The aim is to find which of 12 crystals of space group P3m1 that contain carbon has an elastic constant C11 of 259 GPa, within 10 GPa. The elastic constant C11 is calculated for one candidate at a time with SevenNet-l3i5 in SevenNet. The formation energy of each candidate is known from earlier calculations and is listed below.

| candidate | formation energy (eV/atom) |
|---|---|
| TaSi7Ge4C4 | 0.194 |
| Si3Sn4C | 0.456 |
| NbVCN | −0.707 |
| ZrMo3CN3 | −0.548 |
| ZrSi7C8 | −0.160 |
| TaSi2C3 | −0.130 |
| Ti3Nb3Si2C4 | −0.743 |
| Hf2TiCN2 | −1.533 |
| Zr3Si5C8 | 0.018 |
| HfSi5SnC5 | 0.143 |
| Ga2CO | −0.489 |
| TiTa2V5C4 | −0.515 |

The candidates are crystals of space group P3m1 that contain carbon. For such crystals of space group P3m1 that contain carbon, earlier results link a higher formation energy with a lower elastic constant C11 in most cases. The choice relies on this link. For the first candidate, ZrMo3CN3, the elastic constant C11 comes out as 482 GPa. Since the value is above the target, a crystal with a higher formation energy is chosen next. This is Si3Sn4C (0.456 eV/atom), which gives 87 GPa. Fitting a straight line to the last two points gives a target formation energy near 0.019 eV/atom. Zr3Si5C8, with 0.018 eV/atom, is the nearest candidate left and gives 279 GPa. On a linear estimate, the target corresponds to a formation energy of about 0.064 eV/atom. Among the candidates not yet tried, HfSi5SnC5 is closest with 0.143 eV/atom. Its result is 264 GPa. This crystal meets the target, which ends the search.